We search 12 crystals that contain iridium for a mean nearest-neighbour distance of 2.0523 Å, within 0.0200 Å, calculating one candidate at a time with PBEsol in Quantum ESPRESSO 7.5.

The mean atomic mass of each candidate is already known and listed below.

\begin{tabular}{lrr}
\hline
candidate & structure & mean atomic mass (u) \\
\hline
Ti2AlCo2Ir & Amm2 & 72 \\
Al2Ir & P-62m & 82 \\
IrSbTe & Pca2\_1 & 147 \\
Ir2Pb2O5 & P4/mmm & 98 \\
Al4CuPt2Ir & Cmmm & 94 \\
InPt2Ir & P4/mmm & 174 \\
Ga3Ir4Si & Im-3m & 126 \\
Ti4Pd3Ir & P4/mmm & 88 \\
Al2CuIrRu2 & P4/mmm & 85 \\
Ga2CuIr & Heusler & 99 \\
IrRu3 & P-6m2 & 124 \\
Ca2IrO4 & Cmce & 48 \\
\hline
\end{tabular}

The choice of candidate follows a pattern seen earlier for crystals that contain iridium. Where the mean atomic mass is higher, the mean nearest-neighbour distance is mostly larger as well.

We begin with InPt2Ir. Its mean nearest-neighbour distance comes out as 2.7729 Å. Too high. The next candidate should have a lower mean atomic mass, so we take Ti2AlCo2Ir (72 u). Its result is 2.5206 Å. This is too high, so a crystal with a lower mean atomic mass is next: Ca2IrO4, with 48 u. It gives 2.0640 Å. Its value matches the target of 2.0523 Å within the tolerance, so this is the crystal the search looked for.